### A crystal with a target Young's modulus among crystals that contain silicon

This section asks which of 11 crystals that contain silicon reaches a Young's modulus of 66 GPa, to within 10 GPa. Candidates are calculated one by one with rigid-ion Morse in LAMMPS 22 Jul 2025.

For each candidate, the mean nearest-neighbour distance is available from earlier calculations. The table that follows gives these values.

```
candidate   structure  mean nearest-neighbour distance (Å)
TiSiO4         C222_1                               1.6632
Mg3ZnSi2O8     Pmc2_1                               1.7337
TiSi2GeO8        Immm                               1.8381
Si3GeO8          P2/m                               1.8255
Li4SiGeO6          Cm                               1.7420
TiSiSnO6           P1                               1.6905
Mg2SiGeO6        C2/m                               1.8945
TiSiGe2O8        Cmmm                               1.8725
TiSiO4           R-3m                               1.6752
SiO2              R32                               1.6024
TiSiO4           Fmmm                               1.6645
```

Earlier results for crystals that contain silicon point to a relation between mean nearest-neighbour distance and Young's modulus. A larger mean nearest-neighbour distance mostly comes with a higher Young's modulus. The search is guided by this relation. The first calculation is for Mg2SiGeO6. It yields a Young's modulus of 193 GPa. The result is above the target. The next candidate, Si3GeO8, has a smaller mean nearest-neighbour distance of 1.8255 Å and gives 375 GPa. The result for Si3GeO8 runs against the expected trend. Thus the mean nearest-neighbour distance is not the only factor. Since the result is too high, SiO2 is chosen next for its smaller mean nearest-neighbour distance of 1.6024 Å. It yields 63 GPa. The target is reached with SiO2, which gives 63 GPa, after three runs.